Calculations with LAK in VASP 6.6.1 are used to find the biaxial strain in the (0001) plane at which LiOsO3 (R-3c) has a mean nearest-neighbour distance of 1.928 Å, to within 0.003 Å. Calculations are available for -1.5, -0.75, 0, +0.75 and +1.5 % only.

The first calculation, at -0.75 %, results in 1.904 Å.

The result is too low, and stretching a crystal usually moves its atoms apart. The next setting is therefore +0.75 %, for which 1.935 Å is obtained.

As the target falls between the values obtained at -0.75 % and +0.75 %, 0 % is chosen next, lying between them. The result is 1.919 Å.

The search ends without a match. Between the adjacent settings 0 % and +0.75 % the target of 1.928 Å is crossed, but both results are outside the tolerance. The nearest is +0.75 % with 1.935 Å, and interpolation suggests about +0.42 %.

The complete sequence of runs is given in the table below.

```
strain (%)	mean nearest-neighbour distance (Å)
-0.75	1.904
0.75	1.935
0	1.919
```